Using GPAW with r2SCAN, the maximum zone-centre phonon frequency without LO shift was computed candidate by candidate to find which of 9 crystals that contain iridium comes to 194 cm⁻¹ within 10 cm⁻¹.

From earlier calculations, the volume per atom is already known for every candidate. These values are collected below.

| candidate | volume per atom (Å³) |
|---|---|
| IrPb (P6/mmm) | 21.340 |
| PtIr (R-3m) | 14.800 |
| TaIr3 (Cu3Au type) | 14.855 |
| NiIrSi4 (P4/mmm) | 14.179 |
| LiGa2Ir (Heusler) | 13.721 |
| LiAl2Ir (Heusler) | 13.578 |
| YIr (CsCl type) | 19.916 |
| AlIr3 (Cu3Au type) | 14.102 |
| MgIr2Si (Heusler) | 13.422 |

In earlier results for crystals that contain iridium, a larger volume per atom usually came with a lower maximum zone-centre phonon frequency without LO shift. Candidates were selected with this in mind. For NiIrSi4, the first candidate, the result is 428 cm⁻¹. Too high. A crystal with a larger volume per atom is chosen, YIr (19.916 Å³), and gives 147 cm⁻¹. Since the value falls short, a candidate with a smaller volume per atom comes next. That is TaIr3 (14.855 Å³), which gives 172 cm⁻¹. Below target. Next is PtIr, chosen for its smaller volume per atom (14.800 Å³), with the result 196 cm⁻¹. With 196 cm⁻¹, PtIr meets the target after four runs.